Calculations with ABINIT, using PBE, are performed candidate by candidate in order to find which of 9 crystals that contain copper has a maximum atomic spin moment of 0.79 μB, within 0.05 μB. The density of states near the Fermi level of every candidate is already known from previous calculations. The values are as follows.

| candidate | structure | DOS within 0.2 eV of the Fermi level (states/eV per atom) |
|---|---|---|
| CoCu | R-3m | 1.0 |
| CoCu3 | Fm-3m | 1.5 |
| AlCoCuIr | F-43m | 1.0 |
| CoCu2Sn | P4/mmm | 0.7 |
| CoCu2Ag | P2/m | 0.9 |
| CoCu | NiAs type | 1.0 |
| AlCu2Mo | F-43m | 0.9 |
| GaCuO2 | P3m1 | 0.4 |
| Al2CoCu | P4/mmm | 0.4 |

For crystals that contain copper, previous results indicate that the maximum atomic spin moment tends to be larger when the density of states near the Fermi level is higher. This tendency informs which candidate is tried. The calculation for GaCuO2, the first candidate, yields 0.15 μB. To raise the result, a candidate with a higher density of states near the Fermi level is needed, and CoCu2Sn (0.7 states/eV per atom) is calculated next, giving 0.36 μB. Being too low, the result points towards a higher density of states near the Fermi level. The choice falls on AlCu2Mo (0.9 states/eV per atom), which gives 0.81 μB. As the value lies within the tolerance of the target, this crystal is the one sought, found after three runs.